Question for this entry: at which pressure does the lattice parameter c of Si5SnC6 (P3m1) come to 15.54 Å (within 0.01 Å)? I answer it with PBEsol runs in VASP. I can only run the calculations at 0, 1.5, 3, 4.5 and 6 GPa.

Run 1 at 0 GPa: 15.58 Å. Result is too high. From physics, pressure usually shortens the lattice parameters. Next I ran 1.5 GPa, and it gave 15.54 Å. Close enough to 15.54 Å. Search done.